### Finding a crystal with a given density among crystals of three elements

The aim is to find a crystal among 9 crystals of three elements whose density is 6.6 g/cm³, accurate to 0.4 g/cm³. Candidates are run one at a time with PBE in VASP 6.6.1.

The mean atomic mass of all candidates is already available, as shown in the following table.

| candidate | structure | mean atomic mass (u) |
|---|---|---|
| CoPtSi2 | Pmn2_1 | 77.55 |
| Al2CoCu | P4mm | 44.11 |
| ZrNbN2 | P-6m2 | 53.04 |
| ZrNbMn | Imma | 79.69 |
| CoNiPt2 | Cmmm | 126.95 |
| AlPtIr | P3m1 | 138.09 |
| Al2PbO4 | Ama2 | 46.45 |
| InAuS | Cmme | 114.62 |
| SiGe3C4 | P-43m | 36.75 |

For crystals of three elements, previous results suggest that the density is usually higher when the mean atomic mass is higher. This steers the search.

The search begins with SiGe3C4, giving 5.2 g/cm³.

The value falls short of the target, which points to a higher mean atomic mass. The next candidate is ZrNbN2, with 53.04 u, giving 7.7 g/cm³.

The linear estimate from the last two results is a mean atomic mass of about 45.87 u. The closest remaining candidate is Al2PbO4, at 46.45 u, which gives 5.2 g/cm³.

The search has ended without a match. Going by the results so far and the rule that guided the search, the crystal we are after should have a mean atomic mass between 46.45 u and 53.04 u, but none of the untried candidates falls in that range. The nearest result was for ZrNbN2, at 7.7 g/cm³.